We want the pressure at which Pt2SiGe (P4/mmm) has a density of 13.8 g/cm³, to within 0.1 g/cm³. To find it we run r2SCAN in VASP at several settings. Runs are possible only at 0, 2, 4 and 8 GPa.

A first calculation at 0 GPa yields 13.1 g/cm³. The value so far is too low. Since pressure raises the density, the next setting to try is 2 GPa, which gives 13.3 g/cm³. A straight line through the last two runs reaches the target at about 7.0 GPa. The nearest setting we can use is 8 GPa, and it gives 13.8 g/cm³. This is within the tolerance, and the search is complete after three runs.